We want the biaxial strain in the (0001) plane at which Mo2TeSe3 (P3m1) has a band gap of 0.766 eV, give or take 0.030 eV, and find it with G0W0@LDA in ABINIT. Before these calculations, all structures had been relaxed using PBE+D3(BJ). Any answer must be taken from the settings that can actually be run, which are -2.4, -1.2, 0, +1.2 and +2.4 %.

At 0 %, the first value obtained is 0.899 eV.

That is too high, and a single run does not show which way to go, so a second run is made at -2.4 %. It gives 0.977 eV.

Wrong direction, then: the next run is on the other side, at +2.4 %, and gives 0.703 eV.

Drawing a straight line through the last two results puts the target at roughly +1.3 %. We therefore run at +1.2 %, the closest setting available, and get 0.868 eV.

No setting meets the tolerance. The target of 0.766 eV lies between the results for +1.2 % and +2.4 %, which are neighbours among the available settings, but neither is close enough. The nearer of the two is +2.4 %, at 0.703 eV. A straight line between the two results reaches the target at about +1.9 %.

All of the runs above are collected in the following table, in the order in which they were made.

```json
[
  {"strain (%)": 0, "band gap (eV)": 0.899},
  {"strain (%)": -2.4, "band gap (eV)": 0.977},
  {"strain (%)": 2.4, "band gap (eV)": 0.703},
  {"strain (%)": 1.2, "band gap (eV)": 0.868}
]
```